**Finding the biaxial strain in the (001) plane at which TiVW2N2 (C222_1) reaches a given density**

The target is a density of 12.588 g/cm³ for TiVW2N2 (C222_1), with a tolerance of 0.020 g/cm³. The setting to be varied is the biaxial strain in the (001) plane. All runs use LDA in SIESTA. Calculations are available only at the following settings: -3, -2, -1 and 0 %.

A first calculation at −3 % yields 12.763 g/cm³. The current value is too high. We recall that stretching a crystal usually lowers its density. This points to −1 % as the next setting, and the calculation gives 12.438 g/cm³. A straight line through the two latest results suggests about −1.9 %. Since −2 % is the nearest setting, we run there. It gives 12.600 g/cm³. The target of 12.588 g/cm³ is thus met. The search required three runs.